Target ionisation energy among sheets that contain zirconium

Target: an ionisation energy of 6.33 eV ± 0.04 eV, sought among 11 sheets that contain zirconium. Each candidate is a separate PBE+D3(BJ) calculation in GPAW. For each candidate, the band gap is already known from earlier calculations and is given here.

\begin{tabular}{lrr}
\hline
candidate & form & band gap (eV) \\
\hline
ZrHfS4 & 4 layers & 0.947 \\
ZrSn3S8 & single layer & 0.757 \\
ZrHf2Ti2S10 & single layer & 0.600 \\
ZrTi2SnS8 & 2 layers & 0.272 \\
ZrMo2O8 & 3 layers & 3.115 \\
ZrHf3Se8 & 2 layers & 0.347 \\
ZrBrN & parallel, Br over Zr & 1.562 \\
ZrSn2S6 & 2 layers & 0.905 \\
Zr2HfSe6 & single layer & 0.413 \\
ZrHf4Se10 & single layer & 0.458 \\
ZrHf2S6 & 4 layers & 0.990 \\
\hline
\end{tabular}

Among sheets that contain zirconium, a larger band gap has mostly gone with a higher ionisation energy in earlier results. The search used this as a guide.

ZrHf4Se10 is calculated first and gives 5.48 eV.

To bring the value up, a candidate with a larger band gap is needed. ZrHfS4, whose band gap is 0.947 eV, gives 6.31 eV.

The result lies within the tolerance, which makes this the crystal being looked for.